We want the density of Rb2GeS3 (C2/m) to come to 3.029 g/cm³, give or take 0.010 g/cm³, and we look for the biaxial strain in the (001) plane that does this. Each run is a PBEsol calculation in GPAW 26.7.0. Only 0, +1.5, +3 and +4.5 % can be chosen as settings for a run.

The starting run at 0 % comes out at 3.131 g/cm³. The value so far is too high. Since stretching a crystal usually lowers its density, the next run uses +1.5 %, which gives 3.066 g/cm³.

From the last two runs, a straight line suggests +2.4 %. We take the nearest available setting, +3 %, and obtain 3.002 g/cm³. Between +1.5 % and +3 % there is no further setting to try, and neither of them comes within the tolerance of the target, even though 3.029 g/cm³ lies between their results. The closer one is +3 %, giving 3.002 g/cm³. Drawing a straight line between the two results, the target is reached at about +2.4 %.